## Search among crystals that contain indium for a target density of states near the Fermi level

We searched 11 crystals that contain indium for one with a density of states near the Fermi level of 0.065 states/eV per atom (within 0.010 states/eV per atom). Candidates were calculated one after another with PBE+D3 in VASP.

We used the known mean atomic mass of the candidates, listed here.

```
candidate     structure  mean atomic mass (u)
InAu             P4/mmm                155.89
InBP2               R3m                 46.89
AgInTe2             R3m                119.47
InAu          CsCl type                155.89
AlIn2SbN2          Imm2                 67.73
InTe          rock salt                121.21
InAu          rock salt                155.89
InAu               Cmmm                155.89
Sr3In             Fm-3m                 94.42
InBP2              P3m1                 46.89
In2Au      antifluorite                142.20
```

Among crystals that contain indium, a higher mean atomic mass had mostly gone with a higher density of states near the Fermi level in earlier results, and we chose candidates accordingly.

The first candidate was InTe, and its density of states near the Fermi level came out as 0.487 states/eV per atom. Too high. The next candidate, InBP2 (R3m), had a lower mean atomic mass of 46.89 u and came out at 0.066 states/eV per atom. The target was met by InBP2 (R3m) at 0.066 states/eV per atom.